### Search over biaxial strain in the (110) plane for a target volume per atom in Cs2SnPbBr6 (P4/mmm)

We look for the biaxial strain in the (110) plane that gives Cs2SnPbBr6 (P4/mmm) a volume per atom of 41.6 Å³, to within 0.1 Å³, using PBE in VASP. The setup allows runs at -2.4, -1.2, 0, +1.2 and +2.4 % and at no other settings.

The run at -2.4 % gives 41.3 Å³. We know that stretching a crystal usually gives it more volume. With the value too low, the next setting is -1.2 %, and it returns 41.8 Å³. The search ends here without a setting that fits. Results for -2.4 % and -1.2 % lie on either side of 41.6 Å³, and neither is close enough. Of the two, -1.2 % is closest, giving 41.8 Å³. Interpolating linearly between them gives about -1.7 %.